Adjusting strain along [001] under uniaxial stress to reach a target minimum direct gap in B2PN (P-4m2)

The aim is to find the strain along [001] under uniaxial stress that brings the minimum direct gap of B2PN (P-4m2) to 2.30 eV, to within 0.01 eV. Each run is a calculation with B3LYP in PySCF 2.15.1. All structures used here had previously been relaxed with r2SCAN. Calculations are available only at 0, +1.5, +3 and +4.5 %.

A first run at 0 % yields 2.25 eV.

At the first setting, which lies at the edge of the range, the value was too low. The search continues on the only side left, with +1.5 %, and the result is 2.30 eV.

Since the value is now within the tolerance, no further runs are needed. The search took two runs in all.